**Finding a crystal with the required volume per atom among crystals of space group R3m**

We seek, among 11 crystals of space group R3m, one with a volume per atom of 13.27 Å³ (tolerance 0.70 Å³). Candidates are calculated one by one with r2SCAN in the unnamed code. The table gives the known mean atomic mass of each candidate.

```json
[
  {"candidate": "Mg2Zn3Te3Se2", "mean atomic mass (u)": 79},
  {"candidate": "HfSiC2", "mean atomic mass (u)": 58},
  {"candidate": "ZnBiAsSe", "mean atomic mass (u)": 107},
  {"candidate": "TaNbCN", "mean atomic mass (u)": 75},
  {"candidate": "HfNbC", "mean atomic mass (u)": 94},
  {"candidate": "BaNb3O6", "mean atomic mass (u)": 51},
  {"candidate": "Cd5Te2S3", "mean atomic mass (u)": 91},
  {"candidate": "Li4CuAuSb2", "mean atomic mass (u)": 66},
  {"candidate": "TiVSiC", "mean atomic mass (u)": 35},
  {"candidate": "In5As3N2", "mean atomic mass (u)": 83},
  {"candidate": "Al2In2BAs5", "mean atomic mass (u)": 67}
]
```

In earlier results for crystals of space group R3m, the mean atomic mass and volume per atom mostly rise together, a higher mean atomic mass going with a larger volume per atom. This shapes the choice. Starting with Mg2Zn3Te3Se2, the calculated volume per atom is 27.82 Å³. Above target, so the next candidate has a lower mean atomic mass. This is BaNb3O6, at 51 u, giving 12.42 Å³. The linear estimate for the mean atomic mass is about 53 u. The nearest candidate left is HfSiC2 (58 u), giving 13.11 Å³. The result agrees with the target of 13.27 Å³ within the tolerance, so this is the crystal sought.